### Finding the strain along the line at right angles to a shortest lattice vector under uniaxial stress that gives GeSnTeSeS2 (single layer) the wanted mean nearest-neighbour distance

The question is simple to state: what strain along the line at right angles to a shortest lattice vector under uniaxial stress gives GeSnTeSeS2 (single layer) a mean nearest-neighbour distance of 2.5485 Å, to within 0.0006 Å? Calculations with PET-OMAD-S in UPET provide the answer. The settings at which I am able to carry out runs are 0, +1, +2 and +3 %.

I begin at 0 %, which gives 2.5442 Å. My result is too low at this point. Since stretching a crystal usually moves its atoms apart, the next setting should be +1 %. It gives 2.5470 Å. A linear estimate based on the last two runs gives about +1.5 %. Since +2 % is the nearest setting available, I run it and find 2.5498 Å. The search ends without a match. +1 % and +2 % are neighbouring settings whose results bracket 2.5485 Å, yet both miss the tolerance. I report +2 % as the closest, at 2.5498 Å, and a linear interpolation puts the target near +1.5 %.

The table below lists all the runs I have just described, in the order in which I made them.

```
strain (%)  mean nearest-neighbour distance (Å)
0                                        2.5442
1                                        2.5470
2                                        2.5498
```